At which biaxial strain in the (001) plane does the strain normal to the plane of SiGe (zinc blende) reach −0.7 %, within 0.1 %? We answer this with Tersoff calculations in LAMMPS 22 Jul 2025. Only the settings -1.6, -0.8, +0.8 and +1.6 % are available for runs.

The first run, at −0.8 %, gives 0.7 %. So far the result is too high. We know that a crystal that is stretched in a plane usually gets thinner across it, so we move to +1.6 % and get −1.3 %. Draw a straight line through the last two results: it hits the target near +0.88 %. The nearest setting we can use is +0.8 %, and it gives −0.7 %. The result is within the tolerance, so no more runs are needed. The search took three runs.